### The density of InCuO2 (R-3m) as a function of share of In replaced by Sc

For InCuO2 (R-3m), the share of In replaced by Sc is sought at which the density equals 6.13 g/cm³ within a tolerance of 0.10 g/cm³. The density is calculated with r2SCAN using the unnamed code. Calculations are available only at 0, 33.3, 66.7 and 100 %.

Initially, a run is made at 33.3 %. It returns 5.80 g/cm³.
The value is too low, and one run alone does not indicate the direction of change. A second run at 0 % is therefore made, giving 6.39 g/cm³.
Although 6.13 g/cm³ lies between the results for 0 % and 33.3 %, which are adjacent among the available settings, both results lie outside the tolerance. The best available setting is therefore 0 %, with 6.39 g/cm³. Linear interpolation between the two gives approximately 15 % as the point where the target would be met.